We now ask at which strain along [100] under uniaxial stress the volume per atom of TiTaC2 (P4/mmm) reaches 10.543 Å³, to within 0.007 Å³, and we answer this with calculations using PBEsol in GPAW. Here the choice is limited: a run can be performed at 0, +0.8, +1.6 and +2.4 %, and at no other setting.

The search opens with a run at 0 %, which gives 10.496 Å³. So far the result is too low. Physics tells us that stretching a crystal usually gives it more volume, and following that hint we move to +1.6 %, where the value comes out at 10.590 Å³. A linear estimate from the last two runs places the target near +0.80 %. The nearest setting we can use is +0.8 %, and there the calculation gives 10.543 Å³. That falls within the tolerance, so no further runs are needed, and the search is complete after three runs.